## Finding the biaxial strain in the (0001) plane that gives Ga3InTeSe3 (P3m1) the wanted strain normal to the plane

We want the biaxial strain in the (0001) plane at which Ga3InTeSe3 (P3m1) has a strain normal to the plane of 0.862 %, within 0.090 %. The calculations for this are done with r2SCAN+rVV10 in the unnamed plane-wave code. For this question, the runs are limited to -1.5, -0.75, +0.75 and +1.5 %. Other settings cannot be computed here.

The calculation at -0.75 % comes first and gives 0.439 %.

Our result is too low, so we need to move the setting. We know that a crystal that is stretched in a plane usually gets thinner across it. That points us to -1.5 %, which gives 0.863 %.

Good, that lies within the tolerance of the target value. The search ends here.

Between the runs, the value should pass 0.862 % at about -1.498 %, if we interpolate.